We searched for the biaxial strain in the (001) plane that brought the density of GeSnO4 (Pmn2_1) to 6.811 g/cm³, within 0.008 g/cm³, using rigid-ion Morse calculations in LAMMPS 22 Jul 2025. Runs were limited to -2.4, -1.6, -0.8 and 0 %, and the answer was sought among these settings only.

At 0 %, the first calculation gave 6.641 g/cm³. The value at that point was too low. Since stretching a crystal usually lowers its density, the next run used -0.8 %, which gave 6.697 g/cm³. Drawing a straight line through the last two results gave about -2.43 % for the target. The run at -2.4 %, the nearest possible setting, gave 6.811 g/cm³. This was within the tolerance, and the search ended there.